# Matching of a target transverse speed of sound within a set of crystals that contain tin

The task is to identify which of 11 crystals that contain tin has a transverse speed of sound of 2.50 km/s within 0.07 km/s. Candidates are calculated one after another with PBEsol, using VASP. The mean atomic mass of each candidate is already known and is listed in the following table.

```
candidate,structure,mean atomic mass (u)
SnTe,rock salt,123.16
Sn2Pb2TeSe2S,P4/mmm,121.18
SiGe3Sn2,P3m1,80.57
Si5GeSn2,Cmm2,56.31
Ge2SnN4,P2_1/m,45.71
HfSiSn2O8,Immm,47.67
CdSnO3,R-3,55.82
GeSn3O8,R-3,46.40
Si2SnN4,P2_1/m,32.99
NiPt2Sn,P4/mmm,141.89
Ge5Sn3,P-43m,89.91
```

Among crystals that contain tin, earlier results indicate that the transverse speed of sound is mostly lower where the mean atomic mass is higher. This trend was used in selecting candidates. The calculation for HfSiSn2O8, chosen as the first candidate, gives 3.64 km/s. With the result above the target, Sn2Pb2TeSe2S is selected next for its higher mean atomic mass of 121.18 u. This yields 1.95 km/s. Based on a straight line through the last two values, the target lies at a mean atomic mass of approximately 97.26 u. The closest candidate not yet calculated is Ge5Sn3, at 89.91 u, and its result is 2.47 km/s. This is within the tolerance of the target, 2.50 km/s, and this crystal is therefore identified as the one sought. The search ended after three runs.